### Screening crystals that contain sodium by minimum direct gap

We look among 12 crystals that contain sodium for one whose minimum direct gap is 4.7 eV, to within 0.1 eV. Each candidate is calculated separately with HSE06@PBE in GPAW 26.7.0. Structure relaxation was done separately, with PBE. For each candidate we already have the mean atomic mass:

```
candidate   structure  mean atomic mass (u)
NaBiTeSe          R3m                 109.6
NaSnBr2Cl      P4/mmm                  67.4
Na2PbO2          C2/c                  57.0
Na2ZnO2        P2_1/c                  28.7
NaC          I4_1/acd                  17.5
Na2Ca2SbAs       P4mm                  53.8
NaAlO2          Fd-3m                  20.5
KNa2S3           Amm2                  30.2
NaBiSeS        I4_1md                  85.8
NaInO2           R-3m                  42.5
NaSbSeS           R3m                  63.9
RbNaGeAs2        Ima2                  66.2
```

The choice is guided by earlier results for crystals that contain sodium, in which a higher mean atomic mass mostly meant a smaller minimum direct gap. NaSbSeS first. Its minimum direct gap is 1.7 eV. Since that is too low, we pick a crystal with a lower mean atomic mass, namely NaC at 17.5 u. It gives 4.7 eV. This is the crystal that was sought, with a value matching 4.7 eV.